At which biaxial strain in the (0001) plane does the mean nearest-neighbour distance of WS2 (P6_3/mmc) come to 2.4634 Å within 0.0020 Å? This was determined from a series of rVV10 calculations performed with the unnamed code. Runs are available at -1.5, 0, +1.5 and +3 % and at no other settings.

At 0 %, the calculated value is 2.4402 Å.

The current value is too low. As stretching a crystal usually moves its atoms apart, the appropriate next setting is +3 %, and this yields 2.4624 Å. This meets the target within the tolerance, and the search is therefore complete.